This search goes through 13 crystals that contain titanium, calculating the density of each in turn with PBEsol in VASP, until one reaches 4.38 g/cm³ within 0.20 g/cm³.

Known values of mean atomic mass for the candidates are as follows.

```
candidate,mean atomic mass (u)
Ti5GeSnC5 (Cm),40.89
TiSnO4 (F-43m),38.43
TiTaW2 (P4mm),149.12
Ti2Ta3Sn2C3 (P3m1),91.20
La2TiCuS6 (Fm-3m),58.16
ZrTiAl6 (I4mm),37.62
TiO2 (I4/m),26.62
ScTiO3 (cubic perovskite),28.16
TiAlBi2O6 (Amm2),58.88
TiAg3 (Cu3Au type),92.87
Ti4FeCoO8 (F-43m),31.02
MgTi4FeO8 (F-43m),28.54
BaSrTiSnO6 (Pmmm),48.75
```

Earlier results for crystals that contain titanium show that those with a higher mean atomic mass mostly have a higher density. This guides the choice. Starting with TiO2 gives 3.75 g/cm³. Too low. Turning to a higher mean atomic mass, the next candidate is Ti4FeCoO8 (31.02 u), which gives 4.89 g/cm³. That is too high, so a crystal with a lower mean atomic mass is next: ScTiO3, whose mean atomic mass is 28.16 u. It gives 4.26 g/cm³. This crystal is the one sought, matching 4.38 g/cm³. The search ends after three runs.